The search ran over 10 crystals of space group Imm2, looking for a band gap of 1.6 eV within 0.1 eV. Candidates were calculated one after another with PBEsol in GPAW. All the crystal structures had been relaxed beforehand with PBE, and those were the structures the calculations used.

This was the mean atomic mass we already knew for each candidate:

```
candidate,mean atomic mass (u)
Pb3SeS2,127.4
Al4GaAs5,55.2
CoPtRuSi6,58.2
Ga3As2P,65.0
HfSi4C5,35.1
Zn3Ge3P4I4,74.7
AlGaInP3,50.7
AlGa4P5,46.1
InSbTe2Se,114.2
ScAlGaN3,30.6
```

For crystals of space group Imm2, earlier results suggested that when the mean atomic mass was higher, the band gap was mostly smaller. That steered the choice. The first candidate was Al4GaAs5, and its band gap came out as 1.3 eV. To bring the value up, the next pick had a lower mean atomic mass. It was AlGa4P5, whose mean atomic mass was 46.1 u, and the result was 1.5 eV. This was the crystal we wanted, so we stopped there.